## Which share of Co replaced by Zn gives Co2Pd (CdI2 type) the lattice parameter c I want

Goal: a lattice parameter c of 6.307 Å for Co2Pd (CdI2 type), within 0.002 Å, by adjusting the share of Co replaced by Zn. Calculations: PBE, VASP. I have 0, 5.56, 12.5 and 25 % to choose from when setting up runs, and nothing in between.

I began with 25 % and got 6.331 Å. The next run uses 12.5 % and gives 6.314 Å. I chose it because the first run, made at the extreme setting, gave a result that was too high, so only settings on one side were left. A straight line through the last two runs reaches the target at about 7.4 %. The nearest setting available is 5.56 %, which gives 6.312 Å. Right direction, not far enough yet. Next is 0 %, giving 6.301 Å. Result of the search: no setting fits. 6.307 Å falls between the results for the neighbouring settings 0 % and 5.56 %, outside the tolerance of both. Closest is 5.56 % (6.312 Å). A straight line through the two results crosses the target at about 3.0 %.